# Finding the share of Bi replaced by Sc that gives Bi2SeO2 (I4/mmm) a chosen lattice parameter c

Calculations with MACE-MPA-0 in MACE are used to find the share of Bi replaced by Sc at which the lattice parameter c of Bi2SeO2 (I4/mmm) comes to 11.9746 Å, within 0.0400 Å. Calculations can be run only at the settings 0, 25, 50, 75 and 100 %, so the answer has to be taken from among these values.

A first run is made at 75 %. It gives 11.7350 Å. The value is below the target, and a single run does not show which way to go. A second run at 50 % gives 11.9939 Å. This meets the target of 11.9746 Å within the tolerance, and no further runs are needed. An interpolation between the runs places the exact value of 11.9746 Å at about 51.9 %.